Which thickness of a hydrogen-capped film with (110) faces yields the wanted minimum direct gap in Si (diamond)

At what thickness of a hydrogen-capped film with (110) faces does the minimum direct gap of Si (diamond) reach 1.326 eV, within 0.060 eV? Calculations with SCAN in GPAW answer this. Runs are possible only at 3.8, 5.8, 7.7 and 9.6 Å.

At 5.8 Å, the result is 1.762 eV. The value is too high, and one point gives no direction. A second run at 7.7 Å gives 1.475 eV. That is closer, yet still short of the target. So we continue to 9.6 Å and get 1.315 eV. That is within the tolerance, so no further run is needed. Total: three runs.

The table lists all runs in the order they were made.

```
thickness (Å)  minimum direct gap (eV)
5.8                              1.762
7.7                              1.475
9.6                              1.315
```